Selecting from crystals that contain lithium by minimum direct gap

The task was to identify, among 8 crystals that contain lithium, a crystal with a minimum direct gap of 7.179 eV ± 0.100 eV. I calculated candidates one by one using PBE0 in the unnamed plane-wave code. The geometries come from a prior relaxation with r2SCAN.

The candidates and their known mean atomic mass are as follows.

| candidate | mean atomic mass (u) |
|---|---|
| Li2In2SeS3 (C2) | 52.3 |
| Sr2LiReO6 (Fm-3m) | 46.4 |
| Li4TiCO6 (C2) | 15.3 |
| Li2MgZrO4 (I-4m2) | 24.2 |
| Li4HfCO6 (C2) | 26.2 |
| Li4ZrCO6 (C2) | 18.9 |
| Li4GeCO6 (C2) | 17.4 |
| Li2La2Si3O10 (I4/mmm) | 31.5 |

Earlier results for crystals that contain lithium show that those with a higher mean atomic mass mostly have a smaller minimum direct gap. I use this to guide the choice. Starting candidate: Li2La2Si3O10, result 6.019 eV. To bring the value up, I picked Li4GeCO6, with a lower mean atomic mass (17.4 u), and got 7.162 eV. With this result inside the tolerance, I have found the crystal, after two runs.